This search asks which biaxial strain in the (0001) plane gives GaI3O9 (P6_3) an effective electron mass of 1.080 mₑ, to within 0.010 mₑ. Each step is a PBE calculation in VASP. Each candidate setting must come from this list: 0, +1.2, +2.4 and +3.6 %.

The search opens at +1.2 % with a result of 0.896 mₑ. The value falls short, but a single point gives no direction. A second run at +2.4 % yields 0.956 mₑ. Still short of the target, we push on to +3.6 %, which returns 1.074 mₑ. That meets the target of 1.080 mₑ within the tolerance, so no further runs are needed.